Finding the share of Ti replaced by Zr that gives TiPdSn (half-Heusler) the required lattice parameter a

This search finds the share of Ti replaced by Zr that brings the lattice parameter a of TiPdSn (half-Heusler) to 6.169 Å, with a tolerance of 0.009 Å. All runs were done with r2SCAN in GPAW. Keep in mind that the calculations are available at 0, 25, 50, 75 and 100 % and at no other settings.

We start at 25 %. This gives 6.223 Å. Too high. One run is not enough to know which way to go, so the next run is at 50 %. It gives 6.270 Å. Since the last step went the wrong way, we go to the other side, to 0 %, and get 6.172 Å. That meets the target within the tolerance, which ends the search after three runs.

For reference, every run is collected in the following table in the order it was carried out.

```
share replaced (%)  a (Å)
25                  6.223
50                  6.270
0                   6.172
```